The question is which of 13 crystals of two elements has a volume per atom of 8.79 Å³, within 0.90 Å³. The volume per atom is calculated for one candidate at a time with RPBE+D3 in VASP.

Each candidate comes with a known mean atomic mass, listed here.

| candidate | structure | mean atomic mass (u) |
|---|---|---|
| TlBi2 | P6/mmm | 207 |
| TaS2 | CdI2 type | 82 |
| InPd | CsCl type | 111 |
| PbSe | rock salt | 143 |
| SnO2 | rutile | 50 |
| Al2O3 | R-3 | 20 |
| PtS2 | CdI2 type | 86 |
| GaAs | wurtzite | 72 |
| InTe | rock salt | 121 |
| TaF3 | ReO3 type | 59 |
| BN | R3m | 12 |
| GaAs | zinc blende | 72 |
| TiO2 | C2/m | 27 |

Earlier results for crystals of two elements show that those with a higher mean atomic mass mostly have a larger volume per atom, which helps guide the choice of the next candidate.

InTe was calculated first and gives a volume per atom of 31.20 Å³. As the result lies above the target, the search continues with BN, where the mean atomic mass is lower at 12 u, and obtains 8.97 Å³. This is the crystal we were looking for, so the search stops here.